Suppose we need the Young's modulus of MoC (WC type) to be 548 GPa, within 2 GPa. We find the pressure that achieves this by calculating with PET-OMAD-S in UPET 0.3.1 at one setting after another. Only a fixed set of settings is available for the runs, namely 0, 2.5, 5 and 10 GPa.

A first run at 0 GPa returns 522 GPa. With the starting setting at one extreme and its result too low, the remaining options all lay in one direction. Following that direction, 2.5 GPa was run next and gave 535 GPa. The last two runs define a straight line, and it meets the target at about 5.0 GPa. Since 5 GPa is the nearest setting we can use, we run there and find 547 GPa. The value is within the tolerance, which completes the search after three runs.

The next table gathers the runs from this section in the sequence in which they were done.

| pressure (GPa) | Young's modulus (GPa) |
|---|---|
| 0 | 522 |
| 2.5 | 535 |
| 5 | 547 |